Runs with PET-OMat-S in UPET are used to find the pressure at which the lattice parameter a of ScAuSn (half-Heusler) equals 6.4743 Å within 0.0020 Å. Calculations are available only at the following settings: 0, 0.5, 1 and 1.5 GPa.

A first calculation at 0 GPa yields 6.5106 Å. The value so far is too high. Since pressure usually shortens the lattice parameters, the next run moves to 1 GPa, which gives 6.4866 Å. A straight line through the last two runs reaches the target at about 1.51 GPa. The nearest available setting is 1.5 GPa, which gives 6.4750 Å. The search is complete, since the result now meets the target of 6.4743 Å within the tolerance. It used three runs.